## Searching crystals of space group Pm-3m that contain oxygen for a crystal with a wanted lattice parameter a

This search covers 12 crystals of space group Pm-3m that contain oxygen and targets a lattice parameter a of 5.41 Å within 0.06 Å. The lattice parameter a is calculated for each candidate in turn, with r2SCAN in VASP.

The candidates and their known mean atomic mass are as follows.

| candidate | mean atomic mass (u) |
|---|---|
| Cr3GaO | 48.34 |
| Mg4SeO3 | 28.02 |
| Na3AgO | 38.57 |
| Ba3SiO | 91.21 |
| Sc3InO | 53.14 |
| Mg3SiO | 23.40 |
| Ba3PbO | 127.04 |
| Li3ClO | 14.45 |
| Ca3SiO | 32.86 |
| Sr3SiO | 61.39 |
| Ce3HfO8 | 60.57 |
| ZnCd3O4 | 58.33 |

We are guided by a trend from earlier results for crystals of space group Pm-3m that contain oxygen: a higher mean atomic mass mostly comes with a larger lattice parameter a.

Our first calculation, for Ce3HfO8, yields 5.34 Å.

The value is too low, and Sr3SiO, having a higher mean atomic mass of 61.39 u, is therefore examined. It gives 5.04 Å.

For Sr3SiO, the value went the wrong way despite its mean atomic mass, which shows that other factors matter too. The search goes on. Since the value falls short, we try Ba3SiO, whose mean atomic mass is higher at 91.21 u. It gives 5.40 Å.

This crystal is the one we were looking for, and the search ends here after three runs.